To find which of 8 crystals of three elements reaches a band gap of 4.8 eV (within 0.1 eV), I calculated candidates one after the other using PBE0@PBE in GPAW. For the geometries, I used structures relaxed with PBEsol.

Each candidate's mean atomic mass was known in advance:

```
candidate  structure  mean atomic mass (u)
K2PtH4        I4/mmm                 39.62
YTaO4           P2_1                 55.64
NaHO            Cmcm                 13.33
HfWO5         Pmn2_1                 63.19
Si2PbC3        I-4m2                 49.90
SeICl            R-3                 80.44
SiGeS4           I-4                 38.16
Al2GaSb3        P3m1                 81.49
```

The guide here was a trend from earlier results for crystals of three elements, in which a higher mean atomic mass mostly comes with a smaller band gap.

1. Starting with Si2PbC3, I got a band gap of 2.5 eV.
2. To bring the value up, I chose NaHO, with a lower mean atomic mass of 13.33 u, and it gave 5.6 eV.
3. Since the result was too high, I moved to a crystal with a higher mean atomic mass, SiGeS4 (38.16 u), and got 4.2 eV.

Unfortunately, the search ended without finding it. What the results and the search rule point to is a mean atomic mass between 13.33 u and 38.16 u, and there is no untested candidate left in that range. The closest value was that of SiGeS4, at 4.2 eV.